### A crystal with a chosen band gap among crystals of four elements

Among 13 crystals of four elements, the task is to find one with a band gap of 1.1 eV, within 0.2 eV. Candidates were run with r2SCAN in VASP 6.6.1, one by one. The geometries used here come from an earlier relaxation with PBE, not with the method that produced the tabulated values. The table below gives the mean atomic mass of each candidate, which is known beforehand.

```
candidate   structure  mean atomic mass (u)
TaNbAsP            Cm                    95
GePbAsN          P3m1                    92
ScAl2InN4          Pm                    34
Lu4HfSe4O4       C2/m                    97
ZrSi2SnO8          Cm                    33
CaMgPI            R3m                    56
VW3Si7Ge         I4mm                    73
Sr2NbBiO6      P4/mmm                    57
BaSrHf2O6      P4/mmm                    68
CoNiMo2P2       P-62m                    62
LaAlAu3Si        P2/m                   131
CsLuS2O8         C2/m                    42
ScAlBi2O6      P4/mmm                    59
```

The choice is guided by earlier results for crystals of four elements. In these, crystals with a higher mean atomic mass mostly have a smaller band gap. Starting with LaAlAu3Si, the calculated band gap is 0.0 eV. The result lies below the target. We therefore moved to a lower mean atomic mass and tried Lu4HfSe4O4 (97 u), which gives 1.2 eV. That settles it. This crystal is the one looked for, after two runs in total.